# Finding the biaxial strain in the (001) plane that gives KMnP (P4/nmm) the wanted density of states near the Fermi level

Using LDA in SIESTA 5.4.2, we search for the biaxial strain in the (001) plane that gives KMnP (P4/nmm) a density of states near the Fermi level of 0.66 states/eV per atom, within 0.01 states/eV per atom. Before these calculations, the structures were relaxed with a different method, PBE. Only the settings -3, -1.5, 0, +1.5 and +3 % were available for the calculations.

The first run, at -1.5 %, gives 0.75 states/eV per atom. This is too high, but a single point does not show the direction, so we make a second run at -3 %. The result is 0.66 states/eV per atom. The result is within the tolerance, so the search is complete after two runs in total.